Finding the pressure at which Sr2TiSnO6 (P4/mmm) has a desired density

To establish the pressure at which the density of Sr2TiSnO6 (P4/mmm) equaled 5.801 g/cm³ to within 0.010 g/cm³, a series of rigid-ion Morse calculations was run in LAMMPS. Only the settings 0, 2, 4 and 8 GPa were available for the calculations.

The search began at 0 GPa, which gave 5.701 g/cm³. Because pressure raises the density and the last result was too low, the search proceeded to 4 GPa. This run gave 5.836 g/cm³.

The target lay between the results at 0 GPa and 4 GPa, so the next run was made at 2 GPa, between them. It gave 5.770 g/cm³. Although the target of 5.801 g/cm³ lay between the results for the neighbouring settings 2 GPa and 4 GPa, neither was within the tolerance, and the search therefore found no suitable setting. The best result was 5.770 g/cm³, for 2 GPa. Interpolating linearly between the two gave an estimate of about 2.9 GPa.